Problem: at which pressure does the lattice parameter c of ZrNb3N4 (R-3m) reach 30.5786 Å, to within 0.0100 Å? We answer this with PET-MAD-S 1.6 calculations in UPET. Keep in mind that calculations are available only at 0, 2, 4 and 6 GPa, so the answer has to be one of these settings.

We start at 0 GPa and obtain 30.6569 Å. So far the result is too high. Recall that pressure usually shortens the lattice parameters. Following that, we try 4 GPa next and obtain 30.5138 Å. Fitting a straight line to the last two results suggests 2.2 GPa. Rounding to the nearest available setting, we run 2 GPa and get 30.5855 Å. This is within the tolerance, so the search stops here.

All runs discussed so far are collected below in the order in which they were made.

```
pressure (GPa),c (Å)
0,30.6569
4,30.5138
2,30.5855
```